Using PET-MAD-S 1.6 in UPET 0.3.1, we look for the share of Ga replaced by Al at which the lattice parameter b of Ga5SbP4 (Imm2) comes to 19.896 Å, with a tolerance of 0.002 Å. We can only run the calculations at 0, 20, 60, 80 and 100 %.

At 80 %, our first run yields 19.892 Å.

Because the result is too low and one run gives no direction, we add a run at 60 %, which yields 19.870 Å.

The last change takes us the wrong way. We therefore switch to 100 %, on the other side, and obtain 19.896 Å.

The result falls within the tolerance, so no further run is needed.

The following table summarises each run of this search in the order it takes place.

```
share replaced (%)   b (Å)
80                  19.892
60                  19.870
100                 19.896
```